### Finding the biaxial strain in the (0001) plane that gives Zr2AlRh4Sb (R-3m) a target strain normal to the plane

Here we search for the biaxial strain in the (0001) plane that brings the strain normal to the plane of Zr2AlRh4Sb (R-3m) to -1.19 % within 0.20 %, using r2SCAN in the unnamed code. Keep in mind that runs are possible only at -2, -1, +1 and +2 %.

We start at -2 % and obtain 2.62 %. The value so far is too high. Since a crystal that is stretched in a plane usually gets thinner across it, the next run uses +1 %, which gives -1.17 %. With this, we are within the tolerance of the target, and no further runs are needed.